Finding the pressure that gives Co3PdPt2O6 (C2/m) a target density

For Co3PdPt2O6 (C2/m), we seek the pressure at which the density equals 10.78 g/cm³ within 0.03 g/cm³, using PBEsol calculations in CP2K 2026.2. For reference, the available settings are 0, 4, 8 and 16 GPa, and no others.

We begin at 0 GPa, which gives 10.48 g/cm³. The current value is too low. From physics, pressure raises the density, so the search steps to 8 GPa. This gives 10.80 g/cm³. This lies within the tolerance, so the search ends after two runs.